### Band gap of ScPb2SbO6 (Fm-3m) as a function of biaxial strain in the (001) plane

Which biaxial strain in the (001) plane brings the band gap of ScPb2SbO6 (Fm-3m) to 2.255 eV? We accept results within 0.030 eV. Each run is done with Quantum ESPRESSO at the PBEsol level. Runs can be done at 0, +1.5, +3 and +4.5 % and nowhere else. Any answer has to come from one of these settings.

The first run, at 0 %, gives 2.680 eV.

Run one sat at the edge of the available settings. The value it gave was too high. So the search can only move one way from here. Next up is +1.5 %, which gives 2.467 eV.

A straight line through the last two points hits the target near +3.0 %. Running at +3 %, the closest setting, gives 2.269 eV.

That is within the tolerance of the target. The search ends here.

Here is the full list of runs. The order is the order in which they were made.

| strain (%) | band gap (eV) |
|---|---|
| 0 | 2.680 |
| 1.5 | 2.467 |
| 3 | 2.269 |